# Finding the share of Cs replaced by Rb that gives CsCl (CsCl type) the wanted band gap

Here we search for the share of Cs replaced by Rb at which the band gap of CsCl (CsCl type) equals 6.57 eV to within 0.01 eV, using HSE06@PBE in GPAW. The crystal structures used here had been relaxed beforehand with PBEsol. Calculations are only available at the following settings: 0, 33.3, 66.7 and 100 %.

The starting point is 66.7 %, with a result of 6.49 eV.

Too low so far. Since one run gives no direction, we add a run at 0 % and get 6.65 eV.

Following a straight line through the last two runs, the target falls at about 33 %. So the next run is at 33.3 %, the nearest available setting, giving 6.57 eV.

That falls within the tolerance, which finishes the search after three runs.